The task is to find which of 13 films that contain scandium has an ionisation energy of 4.3 eV, within 0.1 eV. The ionisation energy is calculated for one candidate at a time with r2SCAN in GPAW 26.7.0.

Earlier calculations provide the band gap for the candidates as follows.

<table>
<tr><th>candidate</th><th>crystal structure</th><th>film</th><th>band gap (eV)</th></tr>
<tr><td>YSc2In3N6(100)</td><td>C2/m</td><td>7.0 Å</td><td>1.550</td></tr>
<tr><td>Sc3InN4(100)</td><td>I4/mmm</td><td>4.5 Å</td><td>1.663</td></tr>
<tr><td>YScO3(010)</td><td>P2_1/m</td><td>7.5 Å</td><td>3.829</td></tr>
<tr><td>ScNbO4(001)</td><td>P2/c</td><td>5.1 Å</td><td>3.253</td></tr>
<tr><td>ScInO3(0001)</td><td>R-3</td><td>9.6 Å</td><td>3.484</td></tr>
<tr><td>ScAl5N6(010)</td><td>C2/m</td><td>8.8 Å</td><td>1.175</td></tr>
<tr><td>ScCuTe2(11-20)</td><td>P3m1</td><td>6.4 Å</td><td>0.720</td></tr>
<tr><td>YSc2AlInN5(010)</td><td>Imm2</td><td>9.2 Å</td><td>1.356</td></tr>
<tr><td>ScAlN2(010)</td><td>Cm</td><td>10.1 Å</td><td>2.896</td></tr>
<tr><td>Sc4AlN5(010)</td><td>Immm</td><td>4.4 Å</td><td>1.222</td></tr>
<tr><td>ScAsO4(110)</td><td>I4_1/amd</td><td>9.5 Å</td><td>4.115</td></tr>
<tr><td>LuScAlN3(010)</td><td>Imm2</td><td>4.5 Å</td><td>1.482</td></tr>
<tr><td>ScNiSb(110)</td><td>half-Heusler</td><td>4.3 Å</td><td>0.503</td></tr>
</table>

Earlier results for films that contain scandium show that those with a larger band gap mostly have a higher ionisation energy. The search uses this to choose the next candidate.

1. First calculated is YSc2AlInN5(010). Its ionisation energy comes out as 3.9 eV.
2. With the value too low, YSc2In3N6(100) follows, with a larger band gap of 1.550 eV. It yields 4.3 eV.

With this value inside the tolerance, the crystal is the one sought, and the workflow finishes after two runs.